Among 12 crystals of three elements, which one has a mean nearest-neighbour distance of 2.511 Å (within 0.030 Å)? We compute candidates singly with GFN1-xTB in tblite 0.8.0.

The candidates and their known mean atomic masses:

| candidate | mean atomic mass (u) |
|---|---|
| Si7PbC8 (P3m1) | 31 |
| Al3GaP4 (Cc) | 34 |
| B5P3N2 (R3m) | 17 |
| Si3Ge9Sn4 (Cm) | 76 |
| Si3Ge12Sn (Pm) | 67 |
| CuAg3I4 (R-3m) | 112 |
| B4P3N (Pmm2) | 19 |
| GaAlP2 (Pmn2_1) | 40 |
| Ga4AsP3 (Cm) | 56 |
| TiMoS4 (Cmmm) | 45 |
| Al4GaAs5 (R3m) | 55 |
| Al8As5P3 (Cm) | 43 |

We let earlier results guide the choice: for crystals of three elements, the mean nearest-neighbour distance is mostly larger where the mean atomic mass is higher. We start with GaAlP2, which gives 2.405 Å. Since the value is too low, we choose TiMoS4, with a higher mean atomic mass of 45 u, and obtain 2.381 Å. This result for TiMoS4 departs from the target despite its mean atomic mass, so the rule of thumb has limits. The search goes on. Since the value is too low, we choose Al4GaAs5, with a higher mean atomic mass of 55 u, and obtain 2.423 Å. A linear estimate from the last two results suggests a mean atomic mass of roughly 76 u. The closest remaining candidate is Si3Ge9Sn4 (76 u), which yields 2.495 Å. With this the target 2.511 Å is reached, and this crystal is our answer. The search uses four runs.